# Which biaxial strain in the (0001) plane gives InBP2 (R3m) the wanted volume per atom

This section looks for the biaxial strain in the (0001) plane at which the volume per atom of InBP2 (R3m) is 19.147 Å³, within 0.060 Å³. All runs use PBE in VASP. Calculations can be carried out only at the following settings: -2, -1, 0, +1 and +2 %.

A first run at -1 % yields 18.229 Å³. Physically, stretching a crystal usually gives it more volume. The value so far being too low, the next run uses 0 % and produces 18.523 Å³.

Drawing a straight line through the last two results points to about +2.1 %. At +2 %, the nearest setting available, the result is 19.109 Å³. The search is complete, since this value is within the tolerance.